I am looking for a crystal among 11 crystals that contain nitrogen whose band gap is 2.5 eV, give or take 0.1 eV. Each candidate is calculated separately with PBE+D3(BJ) in GPAW. The geometries come from an earlier relaxation with PBEsol. The mean atomic mass of each candidate is known in advance, as listed here.

```
candidate          mean atomic mass (u)
Ge2SiN4 (Cc)                      32.77
Ga2AsN (R3m)                      57.09
AlGa2N3 (P3m1)                    34.74
Ga3B3AsN5 (Cm)                    32.21
NaNO3 (R-3c)                      17.00
Si3Pb3N8 (R3)                     58.42
Mg3Al2N4 (C2/c)                   20.32
InN (zinc blende)                 64.41
Al3Ga2InN6 (P1)                   34.94
AlGa5As3N3 (Pm)                   53.53
Si5GeN8 (Pm)                      23.22
```

Earlier results for crystals that contain nitrogen show that those with a higher mean atomic mass mostly have a smaller band gap. This relation guides the choice among the candidates. First run: AlGa5As3N3, giving 0.0 eV. The value lies below the target, which points to a lower mean atomic mass. The next candidate is Si5GeN8, with 23.22 u, and it yields 4.1 eV. Linear estimate from the last two results: a mean atomic mass of about 35.05 u. Nearest remaining candidate: Al3Ga2InN6, with 34.94 u. Result: 2.4 eV. That matches the target of 2.5 eV, and the search ends after three runs.